Searching crystals that contain bromine for a given band gap

Which of 12 crystals that contain bromine has a band gap of 4.972 eV, within 0.200 eV? To answer this, the candidates are calculated one at a time with WC in FLEUR MaX-R8.1. The structures used here come from an earlier relaxation with PBEsol.

The following table gives the mean atomic mass of every candidate. This property is known in advance.

```json
[
  {"candidate": "Fe2SbBr (R-3m)", "mean atomic mass (u)": 78.34},
  {"candidate": "CsBr (CsCl type)", "mean atomic mass (u)": 106.41},
  {"candidate": "Li2BrCl (P4/mmm)", "mean atomic mass (u)": 32.31},
  {"candidate": "Cs6Br4O (R-3c)", "mean atomic mass (u)": 103.01},
  {"candidate": "Cs3SnPb2Br9 (P-3m1)", "mean atomic mass (u)": 110.07},
  {"candidate": "K2OsBr6 (Fm-3m)", "mean atomic mass (u)": 83.09},
  {"candidate": "K4I2BrCl (I4/mmm)", "mean atomic mass (u)": 65.69},
  {"candidate": "CsNaPb2Br6 (P4/mmm)", "mean atomic mass (u)": 104.97},
  {"candidate": "Na2OsBr6 (Fm-3m)", "mean atomic mass (u)": 79.51},
  {"candidate": "K4Br3Cl (Im-3m)", "mean atomic mass (u)": 53.94},
  {"candidate": "K2BrCl (R-3m)", "mean atomic mass (u)": 48.39},
  {"candidate": "K2SeBr6 (Fm-3m)", "mean atomic mass (u)": 70.73}
]
```

The choice is guided by earlier results. For crystals that contain bromine, those with a higher mean atomic mass mostly show a smaller band gap. The first candidate is K4I2BrCl. Its band gap comes out as 3.585 eV. This is too low. So the next candidate should have a lower mean atomic mass. It is K2BrCl, with a mean atomic mass of 48.39 u. It gives 4.572 eV. On a straight line through the last two points, the target lies at a mean atomic mass of about 41.38 u. Li2BrCl, with 32.31 u, is nearest among those left. Its result is 5.533 eV. The search ended without a match. From the results so far and the search rule, the wanted crystal should have a mean atomic mass between 32.31 u and 48.39 u. None of the untried candidates lies in that range. The closest result was that of K2BrCl, with 4.572 eV.